Among 12 chlorine-doped crystals, we search for one with a substitution energy of 3.634 eV, within 0.100 eV. Candidates are calculated one at a time with PET-MAD-S 1.6 in UPET. Earlier calculations provide the changes in volume per atom below for the candidates.

<table>
<tr><th>candidate</th><th>crystal structure</th><th>defect</th><th>change in volume (%)</th></tr>
<tr><td>Ti7WC4</td><td>R3m</td><td>Cl-doped, cell of 24 atoms</td><td>2.2</td></tr>
<tr><td>SiC</td><td>P6_3mc</td><td>Cl-doped, cell of 32 atoms</td><td>3.9</td></tr>
<tr><td>ZnCd2Hg3Te3S3</td><td>Cm</td><td>Cl-doped, cell of 36 atoms</td><td>2.0</td></tr>
<tr><td>Ti5WC6</td><td>C2/m</td><td>Cl-doped, cell of 36 atoms</td><td>3.3</td></tr>
<tr><td>In2IBr</td><td>Amm2</td><td>Cl-doped, cell of 24 atoms</td><td>-0.5</td></tr>
<tr><td>Hf2TiCN2</td><td>P3m1</td><td>Cl-doped, cell of 24 atoms</td><td>3.5</td></tr>
<tr><td>La2SeS</td><td>P4/mmm</td><td>Cl-doped, cell of 32 atoms</td><td>0.4</td></tr>
<tr><td>Cd7HgTe2Se6</td><td>Amm2</td><td>Cl-doped, cell of 32 atoms</td><td>0.4</td></tr>
<tr><td>Zr2SN2</td><td>C2/m</td><td>Cl-doped, +2.4% biaxial strain in the (11-20) plane, cell of 35 atoms</td><td>0.3</td></tr>
<tr><td>ZrHf2C3</td><td>P-3m1</td><td>Cl-doped, cell of 24 atoms</td><td>2.7</td></tr>
<tr><td>ZrHf2CN2</td><td>P3m1</td><td>Cl-doped, cell of 24 atoms</td><td>2.9</td></tr>
<tr><td>Ta3S5</td><td>P1</td><td>Cl-doped, cell of 32 atoms</td><td>-0.2</td></tr>
</table>

In chlorine-doped crystals, earlier results link a larger change in volume per atom mostly to a higher substitution energy. This trend guides which candidate comes next.

1. The substitution energy of Cl-doped Cd7HgTe2Se6, the first candidate, comes out as -0.203 eV.
2. Too low, so we move to a larger change in volume per atom: Cl-doped SiC, with 3.9 %, gives 3.696 eV.

The result meets the target of 3.634 eV within tolerance, and the search ends with this crystal after two runs.